Na3SbO4 (P-43n): setting the effective hole mass by biaxial strain in the (111) plane

Search log for Na3SbO4 (P-43n): which biaxial strain in the (111) plane gives an effective hole mass of 3.165 mₑ, with a tolerance of 0.002 mₑ? Each point is a PBEsol calculation in VASP 6.6.1. We can run at -2, -1, 0, +1 and +2 %, with nothing in between.

First run at 0 %: 3.158 mₑ. The value lies below the target. Since one run cannot tell which direction helps, a second is made at −2 %, with 2.954 mₑ.

Since the value moved the wrong way, +1 %, on the other side, is tried next and gives 3.164 mₑ. Close enough to 3.165 mₑ. Done after three runs.